This search looks for the strain along [001] under uniaxial stress that brings the volume per atom of Si3Ge3N8 (C2) to 10.50 Å³ within 0.01 Å³. All runs use PET-OMat-S in UPET. The available settings were limited to -4.5, -3, -1.5 and 0 %.

A first run is made at 0 % and gives 10.67 Å³. The value so far is too high. Since stretching a crystal usually gives it more volume, the next setting is -1.5 %, which gives 10.62 Å³. From a linear estimate through the last two runs, the target lies near -5.1 %, so the next run is at -4.5 %, the closest setting available. It gives 10.50 Å³. Here the target of 10.50 Å³ is met within the tolerance, after three runs in total.